# Finding the biaxial strain in the (001) plane that gives Pt2Si (I4/mmm) a desired volume per atom

At which biaxial strain in the (001) plane does the volume per atom of Pt2Si (I4/mmm) come to 15.89 Å³, within a tolerance of 0.01 Å³? To answer this, a series of PBE calculations was run in SIESTA 5.4.2. Calculations are available only at -1, -0.5, 0, +0.5 and +1 %, so the answer can be given only in terms of these settings.

The first setting tried is 0 %, which gives 15.96 Å³. It is established that stretching a crystal usually gives it more volume. As the value found up to this point is too high, the search continued at -0.5 %, where the calculation gave 15.89 Å³. This falls within the tolerance around the target of 15.89 Å³, so the search closes after two runs.